A screen of crystals that contain lithium by bulk modulus

We looked among 12 crystals that contain lithium for one whose bulk modulus came to 142 GPa, within 5 GPa, calculating one candidate after another with MACE-MPA-0 in MACE. The formation energy of the candidates had been calculated before, and the values appear in the table below.

| candidate | structure | formation energy (eV/atom) |
|---|---|---|
| LiCuO | Cmme | −1.1410 |
| LiPdSn2 | Heusler | −0.3862 |
| NaLi3Cu4O4 | Imm2 | −1.1982 |
| Li18SbAs5 | P-62m | −0.6885 |
| Li3AlGaInO6 | Cm | −2.2324 |
| NaLiTa2O6 | R32 | −2.8186 |
| NaLiCu2O4 | P-1 | −1.1586 |
| LiPd | CsCl type | −0.4261 |
| LiLaRu2O6 | Imm2 | −1.8470 |
| Li2AlGaO4 | C2/m | −2.4726 |
| Li6NiCl8 | Fm-3m | −1.6710 |
| Na7LiSe4 | P-43m | −1.0877 |

For crystals that contain lithium, earlier results suggested that a higher formation energy usually meant a lower bulk modulus, so the search followed that lead. The calculation for Li18SbAs5, the first candidate, gave 36 GPa. The result fell short, so a crystal with a lower formation energy came next. Li2AlGaO4, at −2.4726 eV/atom, gave 145 GPa. With that result, the search had found its crystal after two runs.